To find the share of Ge replaced by Si that brings the volume per atom of Ge3C2 (Imm2) to 13.565 Å³ (within 0.100 Å³), I ran a series of PET-OMat-S calculations with UPET. Only the following settings are available for the runs: 0, 16.7, 66.7, 83.3 and 100 %.

A first calculation at 100 % comes out at 11.957 Å³.
Too low on the first try, and that try was already at one end of the range. So the remaining candidates all lie on one side, and the next run uses 83.3 %, giving 12.080 Å³.
The direction was right, but the change was too small. Going further, to 66.7 %, gives 12.501 Å³.
Fitting a straight line to the last two runs suggests 25 %. The closest setting on offer is 16.7 %, and the result is 13.527 Å³.
The result is within the tolerance around the target, which ends the search after four runs.